Calculations with PET-OMat-S in UPET 0.3.1 are used to find the biaxial strain in the (001) plane at which TiSi3C4 (P-4m2) has a strain normal to the plane of −1.516 %. A deviation of up to 0.100 % is accepted. The available settings are -2, -1, +1 and +2 %, and no others can be run.

Starting at −2 %, the calculation gives 1.438 %. So far the result is too high. It is known that a crystal that is stretched in a plane usually gets thinner across it. This points to −1 % as the next setting, which gives 0.732 %.

A straight line through the last two points crosses the target at about +2.2 %. Of the available settings, +2 % is nearest. It gives −1.556 %. That lies within the tolerance around the target of −1.516 %. The search stops here.